We search 14 films that contain aluminium for a band gap of 1.417 eV within 0.100 eV, running r2SCAN+D3(BJ) in the unnamed plane-wave code on one candidate after another.

Earlier calculations supply the mean nearest-neighbour distance for every candidate. The table collects these values.

| candidate | crystal structure | film | mean nearest-neighbour distance (Å) |
|---|---|---|---|
| AlInBiAs(11-20) | R3m | 20.1 Å | 2.56 |
| TaAlSi(001) | – | 8 Å, Al at the surface | 2.66 |
| HfAl2(10-10) | P6_3/mmc | 4.5 Å | 2.70 |
| Hf2AlPt2Sb(110) | I-42d | 8.8 Å | 2.60 |
| GaAlN2(100) | P-4m2 | 4.7 Å | 1.84 |
| AlGa2P3(010) | Imm2 | 11.7 Å | 2.33 |
| Ti2AlO5(001) | Cmcm | 19.3 Å | 1.86 |
| ScAl2InN4(11-20) | P3m1 | 6.6 Å | 1.91 |
| TiAlCu2(110) | Heusler | 8.4 Å | 2.55 |
| Y2ScAlO6(11-20) | P-6m2 | 5.3 Å | 1.96 |
| AlGa2N3(110) | – | 10 Å, Al at the surface | 1.87 |
| AlGaInAs3(010) | Imm2 | 10.4 Å | 2.47 |
| LiAl(110) | Fd-3m | 11.2 Å | 2.69 |
| Al2O3(10-11) | R-3c | 6.0 Å | 1.80 |

Among films that contain aluminium, those with a larger mean nearest-neighbour distance mostly have a smaller band gap, according to earlier results. We use this to choose the next candidate.

We start with Al2O3(10-11), which gives 6.053 eV. That is too high, so the next candidate has a larger mean nearest-neighbour distance: HfAl2(10-10), at 2.70 Å. It gives 0.000 eV. Fitting a straight line to the last two points gives a mean nearest-neighbour distance of roughly 2.49 Å. Of the remaining crystals, AlGaInAs3(010) comes closest at 2.47 Å. It yields 1.036 eV. The straight line through the two latest results hits the target near a mean nearest-neighbour distance of 2.39 Å. AlGa2P3(010), at 2.33 Å, is the nearest remaining choice and returns 1.402 eV. AlGa2P3(010) lands at 1.402 eV, within tolerance, and ends the search after four runs.